Target: an electron affinity of 1.6 eV, within 0.1 eV, among 11 films with (110) faces. Candidates are run one by one with PBEsol+D3(BJ) in GPAW. Before these calculations, each structure was relaxed with r2SCAN.

For each candidate, the band gap from earlier calculations is as follows.

```
candidate     crystal structure    film  band gap (eV)
InSb(110)           zinc blende  13.8 Å            0.5
Ga2SeS(110)              Pmn2_1  10.4 Å            1.4
SrCaPCl(110)             P4/mmm   9.1 Å            0.8
Rb2SiF6(110)              Fm-3m  11.9 Å            6.7
GaAs(110)           zinc blende  12.1 Å            0.9
GaSb(110)           zinc blende   8.6 Å            0.6
HgS(110)            zinc blende  10.4 Å            0.5
MgTe(110)             rock salt  16.7 Å            0.4
Li2SiO3(110)             Cmc2_1   4.7 Å            3.9
CdGeAs2(110)              I-42d   6.3 Å            0.5
CuBr(110)           zinc blende   8.1 Å            1.3
```

Among films with (110) faces, a larger band gap has mostly gone with a smaller electron affinity in earlier results, and the choice follows this.

The search starts with Rb2SiF6(110), which gives 1.3 eV. The result falls short, so the search moves to a smaller band gap: Li2SiO3(110) (3.9 eV) yields 1.6 eV. With this result the search is complete: this crystal meets 1.6 eV.